The question is at which biaxial strain in the (001) plane the band gap of Si5GeN8 (Pm) comes to 5.30 eV, within 0.02 eV. It was answered by calculations with HSE06@PBE using GPAW. The geometries were taken from an earlier relaxation with PBEsol. Results can be obtained at -1.6, -0.8, 0, +0.8 and +1.6 %, and at no other settings.

The first run, at 0 %, gave 5.60 eV.

As the value was too high and the direction of change was not yet known, a second run was made at -0.8 %. It gave 5.70 eV.

A straight line through the last two runs reaches the target at about +2.40 %. The nearest available setting, +1.6 %, gave 5.30 eV.

This lies within the tolerance, and the search was ended after three runs.